Goal: the pressure at which the minimum direct gap of ZnTe (zinc blende) reaches 1.39 eV, within 0.01 eV. Calculations with LDA in GPAW 26.7.0 answer this. At present, runs can be done only at 0, 0.5, 1, 1.5 and 2 GPa.

Starting at 0 GPa gives 1.34 eV.

Since the first run, at an extreme setting, came out too low, settings on only one side are left. Next: 1 GPa, giving 1.43 eV.

A straight line through the last two results meets the target at about 0.56 GPa, so we run at the nearest available setting, 0.5 GPa, and get 1.39 eV.

That lies within tolerance of the target of 1.39 eV. The search ends after three runs.